### Searching crystals that contain zirconium for a wanted volume per atom

Question: which of these 12 crystals that contain zirconium reaches a volume per atom of 15.50 Å³, within 0.80 Å³? We answer it with PBE in VASP, one candidate per run.

The table below lists the known mean atomic mass of each candidate.

```json
[
  {"candidate": "Zr4B", "structure": "P6/mmm", "mean atomic mass (u)": 75},
  {"candidate": "ZrB4C2", "structure": "F-43m", "mean atomic mass (u)": 23},
  {"candidate": "LiZrN", "structure": "P1", "mean atomic mass (u)": 37},
  {"candidate": "Zr2Si", "structure": "antifluorite", "mean atomic mass (u)": 70},
  {"candidate": "ZrH3", "structure": "Im-3m", "mean atomic mass (u)": 24},
  {"candidate": "K2ZrO2", "structure": "P4/mbm", "mean atomic mass (u)": 40},
  {"candidate": "ZrIn2Te2", "structure": "P4/mmm", "mean atomic mass (u)": 115},
  {"candidate": "Zr3PdSe4", "structure": "Pm-3m", "mean atomic mass (u)": 87},
  {"candidate": "BaZrO3", "structure": "P1", "mean atomic mass (u)": 55},
  {"candidate": "Zr4HfC3", "structure": "I4/mmm", "mean atomic mass (u)": 72},
  {"candidate": "BaZrO3", "structure": "P4/mmm", "mean atomic mass (u)": 55},
  {"candidate": "Zr3NbTe2", "structure": "P6/mmm", "mean atomic mass (u)": 104}
]
```

Among crystals that contain zirconium, the volume per atom is mostly larger where the mean atomic mass is higher. This is known from earlier results. We choose candidates with it in mind.

We start with Zr3PdSe4. Its volume per atom comes out as 21.44 Å³.

This is too high. So we pick a crystal with a lower mean atomic mass: Zr4HfC3, with 72 u. It gives 16.00 Å³.

This value is close enough to 15.50 Å³. We have found our crystal.